The question is at which pressure the lattice parameter c of PdPtTe2 (P-3m1) comes to 5.599 Å to within 0.003 Å. It is answered by calculations with PBEsol in VASP. The available settings are limited to 0, 1, 2, 3 and 4 GPa, and each run uses one of these.

An initial run at 2 GPa returns 5.570 Å. At this stage the result is too low, and pressure usually shortens the lattice parameters. Setting 1 GPa is therefore run next. It gives 5.584 Å. On a linear estimate the target lies at about -0.1 GPa. Of the settings available, 0 GPa is nearest. It gives 5.599 Å. The result agrees with the target of 5.599 Å to within the tolerance, so the search is complete after three runs.